Finding the uniaxial strain along x that gives ZnGeP2 (chalcopyrite) a target minimum direct gap

We look for the uniaxial strain along x that brings the minimum direct gap of ZnGeP2 (chalcopyrite) to 1.18 eV, with a tolerance of 0.01 eV. Each run uses PBEsol in the unnamed plane-wave code. For this task, you pick your runs from 0, +0.75, +1.5, +2.25 and +3 % and from nothing else.

A first calculation at 0 % gives 1.24 eV. The first value is too high, and the setting behind it already lies at the edge of the range. The remaining candidates all lie on one side, and +0.75 % comes next. It yields 1.23 eV. Still short of the target, you push on to +1.5 %. The result is 1.22 eV. That step helps but falls short, so you go on to +2.25 %, which yields 1.19 eV. The value is within the tolerance, and the search ends after four runs.